### Finding the strain along [110] under uniaxial stress that gives Cd4SeS3 (P-43m) a chosen uniaxial stress

The aim is to find the strain along [110] under uniaxial stress giving Cd4SeS3 (P-43m) a uniaxial stress of -0.434 GPa, accurate to 0.090 GPa. Each run is a PBE calculation in VASP. Any answer must be taken from the settings that can actually be run, which are -2, -1, +1 and +2 %.

The first run, at -2 %, gives -0.955 GPa.

The current value is too low. It is known that more stretching needs more tensile stress, so -1 % is the sensible next step. The run at -1 % gives -0.473 GPa. That is within the tolerance, and the search is complete.